# Search for a wanted volume per atom among crystals of space group R3m

We look for a crystal with a volume per atom of 37.176 Å³, within 1.000 Å³, among 16 crystals of space group R3m. Candidates are calculated one at a time with PET-MAD-S 1.6, using UPET.

Below is a table of the candidates and their known mean atomic mass.

```
candidate    mean atomic mass (u)
B2AsN                       27.64
AlInCdO4                    45.46
AlInB2P4                    35.91
AlIn3As4                    83.89
Sr2CdPt                    120.68
B5P2N3                      15.80
Hg5SeS4                    121.02
Zn2Cd2Te3Se                102.17
Zr2Si3Ge3C2                 50.86
Mg2Cd3Te5                  102.38
AgBiTe2                    143.01
V6BiSb3                     87.99
Al3GaAs3P                   50.80
GeSb2Te3Se                 111.13
Ga3In2Sb5                  104.76
Zn5Te2Se2S                  77.21
```

Earlier results for crystals of space group R3m show that those with a higher mean atomic mass mostly have a larger volume per atom. This guides the choice of candidates.

Starting with AlInB2P4, the calculated volume per atom is 16.958 Å³.

This is too low, so the next candidate has a higher mean atomic mass: Sr2CdPt, whose mean atomic mass is 120.68 u. It gives 36.394 Å³.

This crystal meets the requirement, and the search ends here.